For GaIn2As2P (P3m1), the strain along [0001] under uniaxial stress is sought at which the volume per atom equals 27.00 Å³ to within 0.02 Å³. The runs are done with PBE in CP2K. Runs are available only at 0, +1, +2 and +3 %.

The run at 0 % comes first and gives 26.85 Å³. It is known that stretching a crystal usually gives it more volume. The value so far being too low, +1 % was chosen next and gave 27.01 Å³. This lies within the tolerance of the target, so the search ends.